Which of 8 crystals of three elements has a basal-plane lattice thermal conductivity at 300 K of 3.63 W/(m K), within 0.70 W/(m K)? To find out, I calculated the basal-plane lattice thermal conductivity at 300 K with PET-OMat-S+D3(BJ) in UPET for one candidate after another.

From earlier calculations I already have the Debye temperature of every candidate. They are listed here:

| candidate | structure | elastic Debye temperature (K) |
|---|---|---|
| CsZnP | P-6m2 | 234 |
| In7Sb3As4 | R3m | 197 |
| RbMgSb | P4/nmm | 192 |
| YScN2 | P-4m2 | 394 |
| LaScO3 | P-6m2 | 370 |
| Zn2BeS3 | R3m | 415 |
| Ga5InSb6 | P3m1 | 227 |
| Zn2TeSe | I-42d | 236 |

I chose candidates using a trend from earlier results for crystals of three elements. Within this group, a higher Debye temperature is mostly accompanied by a higher basal-plane lattice thermal conductivity at 300 K.

The search began with Zn2BeS3, which gave a basal-plane lattice thermal conductivity at 300 K of 23.11 W/(m K). That is too high, so I moved to a crystal with a lower Debye temperature: Zn2TeSe, at 236 K. It gave 10.18 W/(m K). Too high. I picked In7Sb3As4 next, with a lower Debye temperature of 197 K, and obtained 5.61 W/(m K). Since the result was too high, the next candidate needed a lower Debye temperature. I chose RbMgSb, with 192 K, and got 4.09 W/(m K). Since this result is within the tolerance, I stopped here. This is the crystal the search was for.